Goal: among 8 crystals with the wurtzite structure, find one whose density is 3.30 g/cm³, allowing 0.09 g/cm³ either way. We run PBEint in GPAW for one candidate at a time.

Here are the candidates with their known mean atomic mass:

```
candidate  mean atomic mass (u)
CdSe                       95.7
MnS                        43.5
GaP                        50.3
GaN                        41.9
AlN                        20.5
GaAs                       72.3
ZnS                        48.7
SiC                        20.0
```

In earlier results for crystals with the wurtzite structure, the crystals with a higher density were mostly the ones with a higher mean atomic mass, so we use the mean atomic mass to guide the search. Starting with GaAs, we get 5.16 g/cm³. That is too high. The next candidate, AlN, has a lower mean atomic mass (20.5 u) and gives 3.21 g/cm³. This crystal meets the target of 3.30 g/cm³ within the tolerance, and the search ends.